## Band gap across a set of crystals that contain nitrogen

The aim is to find, among 14 crystals that contain nitrogen, one with a band gap of 1.577 eV within 0.060 eV. Candidates are calculated one after the other with PBEsol in PySCF. The structures used here had been relaxed with r2SCAN in a previous step. The known mean atomic mass of the candidates is as follows.

```
candidate  structure  mean atomic mass (u)
ZrMoN2         P-3m1                  53.8
InBN2          P-4m2                  38.4
ZnSnN2        Pna2_1                  53.0
WMoN2          P-6m2                  77.0
YSc4InN6        P2/m                  39.0
YSc2AlN4        Pmm2                  32.7
Sc3InN4         Cmmm                  38.2
GaBN2          P-4m2                  27.1
GaIn5N6         P31m                  60.7
TaV5N6         P-62m                  43.3
Sc3InN4       I4/mmm                  38.2
SrCa2N2        P-3m1                  39.2
WN           WC type                  98.9
InBN2           P3m1                  38.4
```

Earlier results for crystals that contain nitrogen show that those with a higher mean atomic mass mostly have a smaller band gap. This trend guides the choice of candidates.

1. We start with ZnSnN2, which gives 0.330 eV.
2. Being below the target, this calls for a lower mean atomic mass. GaBN2, at 27.1 u, gives 3.055 eV.
3. A linear estimate from the last two results places the target near a mean atomic mass of 41.1 u. The closest remaining candidate is SrCa2N2, at 39.2 u, with 1.603 eV.

The crystal matches the target value 1.577 eV within the tolerance, which ends the search.